The question was which of these 16 crystals that contain zinc has a Debye temperature of 155.23 K, give or take 20.00 K. I ran the candidates one by one with MACE-MPA-0 in MACE 0.3.16.

The mean atomic mass is already known for every candidate. Here it is:

```
candidate,structure,mean atomic mass (u)
ZnCr4FeS8,F-43m,41.8
Zn3TeO6,R3,42.0
Mg4ZnSe5,C2/m,55.7
MgZnCd2O4,P-4m2,47.3
Mg6ZnSe7,R-3m,54.6
MgZnH4Se2O10,P-1,22.9
MgZn2Hg2S5,Imm2,71.7
Mg3ZnO4,R-3m,25.3
Mg3ZnGe2O8,R-3m,29.4
Zn5TeSe2S2,Imm2,67.7
LiZnN,half-Heusler,28.8
ZnSiBi2O6,R3,60.7
CaLiZn2,F-43m,44.4
Zn3HgTe2S2,P3m1,89.5
ScTaZnRe,F-43m,119.4
CaZnCu4O6,Pmm2,38.0
```

Earlier results help here. For crystals that contain zinc, those with a higher mean atomic mass mostly show a lower Debye temperature. So the mean atomic mass guides the search. MgZn2Hg2S5 came first, with a result of 239.02 K. Too high. Next was Zn3HgTe2S2, with a higher mean atomic mass of 89.5 u. The result was 156.79 K. That matches 155.23 K within the tolerance. This is the one. It took two runs.